Screening of crystals of three elements for a chosen shear modulus

Here the question is which of 12 crystals of three elements reaches a shear modulus of 183 GPa within 4 GPa, answered by calculating one candidate at a time with PET-OMAD-S in UPET 0.3.1. From earlier calculations, the mean nearest-neighbour distance is already known for every candidate. These values are collected below.

\begin{tabular}{lr}
\hline
candidate & mean nearest-neighbour distance (Å) \\
\hline
CaCuPt4 (Cmmm) & 2.6565 \\
Hf2Zn3Rh3 (P4mm) & 2.7007 \\
Mo6SnAs (Pm-3) & 2.5319 \\
InTlPt (half-Heusler) & 2.7992 \\
ScCuSn (half-Heusler) & 2.6620 \\
Al6As5N (P31m) & 2.2246 \\
CaPb3Te4 (Pm-3m) & 3.2080 \\
Sn4AsP3 (Pm-3m) & 2.7819 \\
ReW2O9 (P-3m1) & 1.8782 \\
NbAl2C3 (Immm) & 2.1500 \\
B5P3N2 (Imm2) & 1.7096 \\
ReW6Mo (P2/m) & 2.7132 \\
\hline
\end{tabular}

Among crystals of three elements, a larger mean nearest-neighbour distance has mostly gone with a lower shear modulus in earlier results, and the choice of candidates follows this trend.

Calculation starts with ScCuSn, which gives 54 GPa. Since the value falls short, a candidate with a smaller mean nearest-neighbour distance comes next. That is B5P3N2 (1.7096 Å), which gives 185 GPa. Because this result lies within the tolerance, this crystal is the one sought, identified after two runs.